Target: a volume per atom of 26.184 Å³ for Si4GeSn3 (Cm), with a tolerance of 0.070 Å³. We vary the biaxial strain in the (001) plane and calculate each case with r2SCAN in VASP. Only -1.2, 0, +1.2 and +2.4 % are possible settings for a run here.

Run one, at -1.2 %: 25.262 Å³. The current value is too low, and stretching a crystal usually gives it more volume. So the next run uses 0 %. The result is 25.634 Å³. That step went the right way but not far enough, so we go on to +2.4 %. It gives 26.350 Å³. With the target between 0 % and +2.4 %, we pick +1.2 % in the middle range and get 25.997 Å³. Between +1.2 % and +2.4 %, which are neighbours, the result passes through 26.184 Å³. Still, neither run is within the tolerance. We report +2.4 % as the closest, at 26.350 Å³. A straight line between the two points gives about +1.8 % for the target.